The effective electron mass of crystals that contain cadmium and a search for a target value

Here we search 13 crystals that contain cadmium for an effective electron mass of 0.261 mₑ. The tolerance is 0.020 mₑ. We calculate one candidate after the other with PBE in GPAW 26.7.0.

From earlier calculations, each candidate has a known band gap. The table collects them.

```
candidate             band gap (eV)
Rb3KCd4Cl12 (Im-3m)            1.76
BeCd2Te2Se (I-4m2)             0.93
BeCdHgTe3 (P3m1)               0.42
CaZnCd2O4 (P-42m)              0.88
ZnCdHgS3 (P3m1)                0.50
Rb2CdSnI6 (P4/m)               0.96
Tl2CdSnTe4 (I-42m)             0.41
Ca2ZnCdO4 (Pm)                 1.51
Na4Li2CdCl8 (I4/mmm)           4.15
CdHgTeS (P2)                   0.44
MgZn2CdTe3Se (Pm)              0.91
CdSnF6 (R-3)                   3.84
Cd6Te5Se (P31m)                0.52
```

Earlier results for crystals that contain cadmium show that those with a larger band gap mostly have a larger effective electron mass. We use this to guide the choice. We start with ZnCdHgS3. The result is 0.076 mₑ. We are below the target. So we look for a larger band gap. Rb3KCd4Cl12, at 1.76 eV, gives 0.247 mₑ. The search is over after two runs: this crystal is the one we were looking for.